## Searching films that contain aluminium for a chosen ionisation energy

Which of 13 films that contain aluminium has an ionisation energy of 5.596 eV, within 0.040 eV? We calculate the ionisation energy with PBEsol in VASP, one candidate at a time.

Previous calculations supply the mean nearest-neighbour distance for all candidates, which the table shows.

```
candidate	crystal structure	film	mean nearest-neighbour distance (Å)
Al4GaSb5(11-20)	R3m	8.7 Å	2.66
AlGaInAs3(100)	–	8 Å, As at the surface	2.48
Sc3AlN4(010)	P2_1/m	6.2 Å	1.99
Al2GaInN4(11-20)	P3m1	6.5 Å	1.88
Al4GaSb2P3(11-20)	R3m	8.1 Å	2.43
AlGa2SbAs2(11-20)	P3m1	6.2 Å	2.49
AlGa4AsP4(11-20)	R3m	3.9 Å	2.30
GaAlN2(010)	Cm	7.9 Å	1.86
Al4GaAs5(100)	Imm2	6.0 Å	2.45
AlGa3InAs5(010)	Imm2	8.1 Å	2.46
AlIn4AsP4(11-20)	R3m	6.2 Å	2.48
Al2PN(11-20)	P3m1	3.5 Å	1.91
Al2In3SbP4(010)	Cm	8.2 Å	2.45
```

Earlier results for films that contain aluminium show that those with a larger mean nearest-neighbour distance mostly have a lower ionisation energy. We use this to guide the choice.

1. The first candidate is AlGa3InAs5(010). It gives 4.939 eV.
2. Since the value lies below the target, we move to a smaller mean nearest-neighbour distance and take Sc3AlN4(010), at 1.99 Å. It yields 3.683 eV.
3. The value for Sc3AlN4(010) departs from the target, against expectation. We keep in mind that the mean nearest-neighbour distance is only a guide, and go on. We need a higher value, so we choose GaAlN2(010), with a smaller mean nearest-neighbour distance of 1.86 Å. Its result is 5.789 eV.
4. A straight line through the last two results puts the target at a mean nearest-neighbour distance of about 1.87 Å. Of the candidates left, Al2GaInN4(11-20) comes nearest (1.88 Å), and it gives 5.562 eV.

With this crystal the search is complete after four runs, since it is the one we are looking for.